Let's find, for Zr2Au (I4/mmm), the thickness of a film with (001) faces at which the density of states near the Fermi level is 1.30 states/eV per atom, allowing 0.05 states/eV per atom either way. The calculations are done with LDA (VWN) in FLEUR. These calculations start from structures relaxed earlier with another method, namely LDA. Here the choice is fixed in advance: a run is possible at 5.7, 11.4, 17.1 and 22.8 Å and at no other setting.

The first run, at 22.8 Å, gives 0.89 states/eV per atom.

Look at where we started: an end of the range, and the value was already too low. Only one direction is left, so we go to 17.1 Å, which gives 1.02 states/eV per atom.

That went the right way but not far enough, so we go on to 11.4 Å, which gives 1.33 states/eV per atom.

Close enough to 1.30 states/eV per atom, and the search ends after three runs.